### How to pick, from crystals of four elements, a crystal with a given minimum optical phonon frequency

Our question is which of 13 crystals of four elements has a minimum optical phonon frequency of 20 cm⁻¹, allowing a tolerance of 4 cm⁻¹. We calculate the minimum optical phonon frequency with PBEsol in VASP, one candidate after another.

The bulk modulus of each candidate is already known from earlier calculations, and the table below lists it.

```
candidate     structure  bulk modulus (GPa)
Al4CoPtRu2       P4/mmm               208.7
Zr2NbCN2           P3m1               277.8
InCdPS              R3m                63.6
AlGa4Sb2As3         R3m                60.1
Sc2AlInN4          P3m1               148.4
Al4GaAs2P3          R3m                80.4
CdCu2SnO4          C2/m               122.2
MgAl2GeN4           I-4               182.7
Y2AlGaO6          P-6m2               179.0
NiPtSiGe         Pmc2_1               172.5
Na2Li2SeS           R3m                31.8
Mg4Hg2Te3Se3       P3m1                42.2
Zn6Te3SeS2         P31m                59.1
```

For crystals of four elements, earlier results suggest that a higher bulk modulus usually goes together with a higher minimum optical phonon frequency. This gives us a useful hint about which candidate to try next.

We begin with Y2AlGaO6, whose minimum optical phonon frequency comes out as 106 cm⁻¹. This is too high, so we next try a crystal with a lower bulk modulus: Al4GaAs2P3, whose bulk modulus is 80.4 GPa. It gives 55 cm⁻¹. The result is too high. Following our rule, we turn to Mg4Hg2Te3Se3, which has a lower bulk modulus of 42.2 GPa, and obtain 18 cm⁻¹. That is close enough to 20 cm⁻¹, which makes this crystal the one we wanted. We needed three runs to find it.